The task is to determine the biaxial strain in the (001) plane at which the volume per atom of SiO2 (rutile) reaches 7.77 Å³, within 0.03 Å³. This is addressed by calculations with PBE in Quantum ESPRESSO 7.5. Only the following settings can be evaluated: -2.4, -1.2, 0, +1.2 and +2.4 %.

The search begins at 0 %, which gives 8.06 Å³. The value so far is too high. Since stretching a crystal usually gives it more volume, the next run uses -1.2 %, which gives 7.91 Å³.

The linear estimate based on the last two runs is approximately -2.3 %. The closest setting that can be used is -2.4 %, and it yields 7.78 Å³. The search ends at -2.4 %, where the value is 7.78 Å³, within the tolerance of the target.